The target is a lattice parameter a of 6.43 Å for CdTe (zinc blende), within 0.01 Å. The corresponding pressure is located by a sequence of Stillinger-Weber calculations in LAMMPS. The set of settings at which runs are possible is limited to 0, 1, 2 and 4 GPa.

The initial run is made at 0 GPa and yields 6.51 Å. The current value is too high. It is known that pressure usually shortens the lattice parameters. The search therefore moves to 1 GPa, which yields 6.43 Å. Since this is within the tolerance, the search terminates here, having required two runs.